Which crystal has an effective electron mass of 0.682 mₑ, within 0.020 mₑ? There are 12 crystals of four elements to choose from. We calculate the effective electron mass for one at a time, with SCAN in VASP 6.6.1.

Earlier calculations give the band gap of each candidate. They are listed below.

| candidate | structure | band gap (eV) |
|---|---|---|
| AlBAsN | R3m | 0.6 |
| ScAl2BiO6 | R3 | 3.3 |
| ZrSiGeO6 | P2 | 5.0 |
| Li2GaRhO4 | P-3m1 | 1.3 |
| Al4SbAs2P | Pm | 0.9 |
| Sr2ZrHfO6 | Fm-3m | 4.1 |
| AlGa2As2P | P3m1 | 1.3 |
| SrCaZr2O6 | Fm-3m | 3.9 |
| YbMg2BiSb | P3m1 | 0.8 |
| CsGeI2Br | P4/mmm | 0.5 |
| BaNa2SiS4 | I-42m | 3.4 |
| B5SbAs2P2 | Imm2 | 0.6 |

What do earlier results tell us? For crystals of four elements, the effective electron mass is mostly larger when the band gap is larger. We pick candidates with this in mind.

Start with YbMg2BiSb. Its effective electron mass is 0.253 mₑ. The result lies below the target. So we turn to Sr2ZrHfO6, which has a larger band gap of 4.1 eV. Its value is 0.499 mₑ. The value falls short of the target. Next is ZrSiGeO6, with a larger band gap, namely 5.0 eV. The calculation gives 0.691 mₑ. This crystal is the one we were looking for.